This search concerns Cu3AuSn4 (P2/m): which strain along [100] under uniaxial stress gives a mean nearest-neighbour distance of 2.6429 Å, within 0.0030 Å? Each run is a SevenNet-l3i5 calculation in SevenNet 0.13.0. Only the settings -1.5, 0, +1.5 and +3 % are available, so the search is limited to these values.

At +1.5 %, the first result is 2.6790 Å. The current value is too high. From physics, stretching a crystal usually moves its atoms apart. That points us to −1.5 %, and the run gives 2.6426 Å. The value lies within the tolerance of the target, so no further runs are needed.